## Which of the crystals of space group Pmn2_1 that contain nitrogen has the wanted mean nearest-neighbour distance

The target is a mean nearest-neighbour distance of 2.2902 Å, within 0.0200 Å. There are 8 crystals of space group Pmn2_1 that contain nitrogen to choose from. Candidates are calculated one by one, using r2SCAN in VASP 6.6.1.

Each candidate comes with a known mean atomic mass. The values are listed here.

```
candidate	mean atomic mass (u)
GaBAsN	42.4
ZrTiN	51.0
NbBrN	62.3
B2AsN	27.6
In2AsN	79.6
NbHN	36.0
In2PN	68.7
In2SbN	91.4
```

For crystals of space group Pmn2_1 that contain nitrogen, earlier results link two properties. When the mean atomic mass is higher, the mean nearest-neighbour distance is mostly larger. The search follows this trend. The search begins with In2PN. The mean nearest-neighbour distance is 2.2669 Å. This lies below the target. A higher mean atomic mass should help. In2AsN is taken next, with a mean atomic mass of 79.6 u. The result is 2.2900 Å. That is close enough to 2.2902 Å. So this crystal is the answer. It took two runs.